Which share of O replaced by P gives Ta2O5 (Cmmm) a distance to the site's neighbours of 2.385 Å within 0.020 Å? Calculations with SevenNet-l3i5 in SevenNet answer this. Calculations are available only at 0, 5, 10 and 20 %.

The search begins at 5 %, with a result of 2.300 Å. This is too low, and one run does not show which way to go. A second run at 0 % gives 1.916 Å. The result moved away from the target. Reversing direction, the next run at 10 % returns 2.312 Å. The direction is right, so the search continues further, to 20 %, and obtains 2.393 Å. This is within the tolerance, so the search ends after four runs.